To find which of 11 crystals that contain antimony reaches a maximum atomic spin moment of 2.627 μB within 0.050 μB, candidates are calculated in turn with LDA (VWN) in FLEUR. The calculations start from structures that had previously been relaxed with PBEsol. Previous calculations supply the density of states near the Fermi level of all candidates, as shown in the table below.

| candidate | DOS within 0.2 eV of the Fermi level (states/eV per atom) |
|---|---|
| FeCo6Sb (P4/mmm) | 1.517 |
| CrSb2 (Pnnm) | 0.589 |
| MnPd2Sb (Heusler) | 0.456 |
| MnNi2Sb (Heusler) | 0.556 |
| CrSb (NiAs type) | 0.639 |
| Mn3Ni2PtSb3 (P3m1) | 0.250 |
| CaMn2Sb2 (P-3m1) | 1.150 |
| FeNi2Sb (Heusler) | 1.260 |
| FeNi6Sb (P4/mmm) | 0.752 |
| Y2Mn2AlSb (Amm2) | 1.334 |
| FePd6Sb (P4/mmm) | 0.728 |

In earlier results for crystals that contain antimony, candidates with a higher density of states near the Fermi level have mostly had a smaller maximum atomic spin moment. This is used here to narrow the choice.

Starting with CaMn2Sb2, we obtain 2.780 μB. Since the last result is too high, FeNi2Sb is chosen next for its higher density of states near the Fermi level of 1.260 states/eV per atom. The calculation gives 2.643 μB. This crystal is therefore the one that was looked for, and the search ends here.